The question here is which of 10 crystals of four elements has a minimum direct gap of 1.865 eV, within 0.100 eV. The minimum direct gap is calculated with HSE06 in VASP, for one candidate at a time. The geometries on which these values rest were obtained earlier by relaxation with PBEsol.

For guidance we have the mean atomic mass of each candidate, which is known in advance and given in the following table.

| candidate | structure | mean atomic mass (u) |
|---|---|---|
| Ag5PS4Cl2 | Amm2 | 64.12 |
| CuSbSeO | R3m | 70.07 |
| Mg4SiGeO8 | P3m1 | 23.28 |
| CsZn4AsP2 | P4/mmm | 66.41 |
| RbHf2AlO6 | P4/mmm | 56.54 |
| MgCdSnO3 | P3m1 | 50.57 |
| ScAlGa2N4 | P-42m | 33.43 |
| Zn3Hg2SeS4 | Imm2 | 80.45 |
| KAgH2O2 | Pm | 30.16 |
| YGa2InO6 | R3 | 43.92 |

Earlier results for crystals of four elements show that those with a higher mean atomic mass mostly have a smaller minimum direct gap. This guides the choice among the candidates. We begin with Zn3Hg2SeS4, for which the calculation gives 1.559 eV. The value is below the target, and the next candidate is therefore CuSbSeO, whose mean atomic mass of 70.07 u is lower. Its result is 1.886 eV. That agrees with 1.865 eV within the tolerance, so this crystal is the one we were looking for.